At which pressure does the volume per atom of LuPO4 (I4_1/amd) reach 10.73 Å³, within 0.05 Å³? We answer this with calculations using PBE+D3 in CP2K. Runs are available at 0, 5, 10 and 15 GPa and at no other settings.

To begin, we try 0 GPa. The result is 11.69 Å³. A value that is too high can be corrected with some basic physics: pressure lowers the volume per atom. So we move to 10 GPa. This gives 11.02 Å³.

The straight line through our last two points crosses the target near 14.3 GPa. Running at 15 GPa, the closest setting, gives 10.76 Å³. This lies within the tolerance, so we are done.